AlGa5As3P3 (Pmm2): determination of the strain along [001] under uniaxial stress required for a specified uniaxial stress

The aim is to establish, by PBEsol calculations in VASP 6.6.1, the strain along [001] under uniaxial stress at which the uniaxial stress of AlGa5As3P3 (Pmm2) equals −1.7 GPa to within 0.2 GPa. The settings that can be calculated are -2, -1, +1 and +2 %. Values in between cannot be run.

The first run, at +2 %, gives 1.8 GPa. With the current result too high, the search moves to +1 %, because more stretching needs more tensile stress. The new value is 0.9 GPa. Drawing a straight line through the two most recent results puts the target near −1.9 %. At −2 %, the closest available setting, the result is −1.7 GPa. That is close enough to the target, and the search stops at this point.

The following table summarises every run, in the sequence in which each was made.

| strain (%) | uniaxial stress (GPa) |
|---|---|
| 2 | 1.8 |
| 1 | 0.9 |
| −2 | −1.7 |